### Screening crystals that contain aluminium for a chosen mean nearest-neighbour distance

The aim was to find, among 11 crystals that contain aluminium, one whose mean nearest-neighbour distance is 2.40 Å to within 0.03 Å. I used r2SCAN in VASP and calculated one candidate at a time. The known mean atomic mass of the candidates is as follows.

```
candidate           structure  mean atomic mass (u)
Al3Cu                    C2/m                  36.1
AlGaTlP3                 P3m1                  65.7
KAlF4                   I-4m2                  23.7
AlGa3Cu4O8               C2/m                  38.6
AlInO3       cubic perovskite                  38.0
Hf4AlGaPt2               Pmmm                 150.1
Al2Ga2InN5                 Cm                  37.8
AlGa4InN6                  P3                  42.1
AlGa3In6P10                C2                  61.7
AlIn5As6                   Cm                  87.6
Sc3AlN4                  P2/c                  27.2
```

Among crystals that contain aluminium, earlier results show that those with a higher mean atomic mass mostly have a larger mean nearest-neighbour distance. I used this to guide the choice.

For the first candidate, AlGa3Cu4O8, the mean nearest-neighbour distance is 1.88 Å. Too low, so I looked for a higher mean atomic mass and took AlIn5As6 (87.6 u). The result is 2.58 Å. A straight line through the last two results puts the target at a mean atomic mass of about 75.0 u. Of the remaining candidates, AlGaTlP3 comes nearest, at 65.7 u. It gives 2.40 Å. I therefore take this crystal as the answer to the search, after three runs in total.